Shear modulus of Si (diamond) as a function of share of Si replaced by C

The aim of this series of runs is to find the share of Si replaced by C at which the shear modulus of Si (diamond) reaches 528.27 GPa, within 20.00 GPa. Each run is a PBEsol calculation in Quantum ESPRESSO. The settings available for runs are 0, 12.5, 62.5, 87.5 and 100 %, and each run uses exactly one of them.

A first calculation at 62.5 % returns 219.49 GPa. Being too low, this first value calls for a second run to find the direction. At 12.5 % the result is 70.86 GPa. The last step went the wrong way, so the next run is made on the other side, at 100 %, and gives 529.19 GPa. That result lies close enough to the target of 528.27 GPa, and no further runs were needed.